**Locating a target elastic constant C44 within crystals of the Cu3Au type**

From a set of 12 crystals of the Cu3Au type, a crystal with an elastic constant C44 of 133.78 GPa, within 4.00 GPa, is to be found by successive LDA calculations with VASP.

Below, the candidates are given with the volume per atom known from earlier calculations.

```
candidate  volume per atom (Å³)
Al3Cu                      14.4
InAg3                      17.1
Al3Rh                      13.9
Ag3Au                      16.2
HfZn3                      15.2
ZnFe3                      10.9
HfIr3                      14.9
FeNi3                      10.3
InPt3                      15.7
Fe3Ag                      12.0
Pd3Pb                      16.1
Ni3Pd                      11.2
```

The choice of candidates is guided by earlier results for crystals of the Cu3Au type, in which those with a larger volume per atom mostly show a lower elastic constant C44.

1. A value of 72.82 GPa is obtained for Pd3Pb, the first candidate.
2. Since this result is too low, a crystal with a smaller volume per atom is selected next: Al3Rh, with 13.9 Å³, which gives 53.33 GPa.
3. The result for Al3Rh moves away from the target, contrary to the rule of thumb, indicating that volume per atom alone does not determine the outcome. The search is continued. A smaller volume per atom is sought next because the value is too low, and ZnFe3, with a volume per atom of 10.9 Å³, gives 139.98 GPa.
4. A linear estimate from the last two results puts the target near a volume per atom of 11.1 Å³. The nearest remaining candidate, Ni3Pd, with 11.2 Å³, yields 136.72 GPa.

Ni3Pd gives 136.72 GPa and thus meets the target, so no further candidates are calculated after four runs.